The aim is to find the strain along [11-20] under uniaxial stress at which the density of W2MoSnS8 (P3m1) reaches 6.392 g/cm³, within 0.006 g/cm³. Calculations with PBE+D3(BJ) in GPAW 26.7.0 answer this. Only the settings -3, -2, -1 and 0 % were available for the runs.

The first run, at 0 %, gives 6.314 g/cm³.

The value obtained so far is too low. Since stretching a crystal usually lowers its density, the search moves to -2 %. This run gives 6.388 g/cm³. The result falls within the tolerance. In total, the search took two runs.